# Searching among crystals of two elements for a target longitudinal speed of sound

Using LDA in CP2K 2026.2, we compute the longitudinal speed of sound of 13 crystals of two elements one by one until a candidate reaches 6.015 km/s within 0.200 km/s.

For each candidate, the mean nearest-neighbour distance is known from earlier calculations, as the following table shows.

\begin{tabular}{lrr}
\hline
candidate & structure & mean nearest-neighbour distance (Å) \\
\hline
As3P & R-3m & 2.404 \\
CuTe & rock salt & 2.694 \\
GaAs & NiAs type & 2.647 \\
InN & rock salt & 2.315 \\
SnS & rock salt & 2.846 \\
GeSn3 & P2/m & 2.630 \\
PbS & rock salt & 2.903 \\
MnSi2 & I4/mcm & 2.371 \\
SiO2 & rutile & 1.753 \\
GeSn & rock salt & 2.829 \\
YS & rock salt & 2.701 \\
GeS & rock salt & 2.645 \\
Si5Sn & I-4m2 & 2.382 \\
\hline
\end{tabular}

The choice of candidates follows a trend seen in earlier results for crystals of two elements. In these, a larger mean nearest-neighbour distance usually comes with a lower longitudinal speed of sound.

For InN, the first candidate, the calculation gives 6.239 km/s.

This is too high, so we turn to a crystal with a larger mean nearest-neighbour distance: MnSi2, with a mean nearest-neighbour distance of 2.371 Å, gives 8.513 km/s.

Against expectation, the result for MnSi2 is further from the target, so the mean nearest-neighbour distance gives only partial guidance. We keep searching. A larger mean nearest-neighbour distance should lower the result, so we calculate YS, with 2.701 Å, and find 5.995 km/s.

The crystal thus meets the target of 6.015 km/s, and no further candidate is needed.